**A target lattice parameter a among crystals of space group P-3m1 that contain tellurium**

Among 8 crystals of space group P-3m1 that contain tellurium, the aim is to find one with a lattice parameter a of 4.4379 Å, within 0.0100 Å. The lattice parameter a is calculated with optB88-vdW in SIESTA 5.4.2, one candidate at a time.

The mean atomic mass of each candidate needs no new calculation. It is given in the table below.

```
candidate	mean atomic mass (u)
GeBi4Te7	150.1
Ga2Ge2Te5	102.5
GeSb4Te7	121.1
CrTe2	102.4
Sb2Te3	125.3
ZnCdTe2	108.2
Sc4GeTe7	95.5
Sc2Ge2Te5	97.0
```

In crystals of space group P-3m1 that contain tellurium, the lattice parameter a has mostly increased with the mean atomic mass in earlier results. The search relies on this tendency when choosing candidates.

The first candidate is Sc4GeTe7. Its lattice parameter a comes out as 4.1571 Å.

This result is too low. A crystal with a higher mean atomic mass is taken next. This is Sb2Te3, with a mean atomic mass of 125.3 u, and it gives 4.3553 Å.

The result is below the target. Moving to a higher mean atomic mass leads to GeBi4Te7, whose mean atomic mass is 150.1 u. The calculation gives 4.4417 Å.

This crystal meets the target of 4.4379 Å within the tolerance. Three runs were needed in total.